Among 13 crystals of space group Imm2, we are looking for one whose Debye temperature is 426.2 K, to within 10.0 K. Each candidate is calculated in turn with PBEsol in VASP.

The table below lists the mean atomic mass of each candidate, which is already known.

| candidate | mean atomic mass (u) |
|---|---|
| Si3GeSn2 | 66 |
| AlGaInP3 | 51 |
| ZnCdHgTe3 | 127 |
| Zn5TeSe2S2 | 68 |
| CsRb5O6 | 55 |
| TaMoC2 | 75 |
| AlGa4AsP4 | 50 |
| Ga3AsPN | 55 |
| AlIn2P3 | 58 |
| AlIn2SbAs2 | 88 |
| Si9Sn | 37 |
| Al2InSbP2 | 59 |
| Si3Ge2Sn | 58 |

For crystals of space group Imm2, earlier results point to an opposite trend: a higher mean atomic mass mostly means a lower Debye temperature. That trend guides our choice.

First up is AlIn2P3. Its Debye temperature is 344.7 K. The value lies below the target, so we turn to Si9Sn, whose mean atomic mass of 37 u is lower. It comes out at 518.4 K. A straight line through the last two results puts the target at a mean atomic mass of about 48 u. Of the candidates left, AlGa4AsP4 comes nearest (50 u), and it gives 421.2 K. This is the crystal we were looking for.